For Cd2TeSe (R3m) we seek the biaxial strain in the (0001) plane that brings its minimum direct gap to 0.884 eV, allowing a tolerance of 0.006 eV. The calculations are run with HSEsol in the unnamed code. It should be borne in mind that the atomic positions and cell shapes come from a prior relaxation with PBE. The settings at which a run can be made are -2.4, -1.2, 0, +1.2 and +2.4 %, and none besides.

At −2.4 % the calculation gives 0.788 eV. With the first run made at a limit of the range and its value too low, settings on only one side are left for consideration. −1.2 % is selected next. The result is 0.831 eV. A straight line through the last two runs reaches the target at about +0.3 %. The nearest available setting is 0 %, which gives 0.862 eV. The straight line through the last pair of points crosses the target at about +0.9 %, so the next run is at +1.2 %, the nearest setting. It yields 0.883 eV. We are within the tolerance, so the search is complete.